The aim is to find the share of Ga replaced by In at which the lattice parameter c of AlGa4As4P (Imm2) reaches 5.97 Å, to within 0.02 Å. Calculations with r2SCAN in VASP are used for this. Runs can be performed only at 0, 25, 50, 75 and 100 %.

The first run, at 0 %, gives 5.62 Å. The first run used a setting at one end of the available range, and its value was too low. Only settings on one side therefore remain, and the next is 25 %, which gives 5.71 Å. From the last two runs, a linear estimate places the target at roughly 97 %. The run at 100 %, the nearest setting, yields 5.97 Å. That meets the target of 5.97 Å within the tolerance, and the search stops after three runs.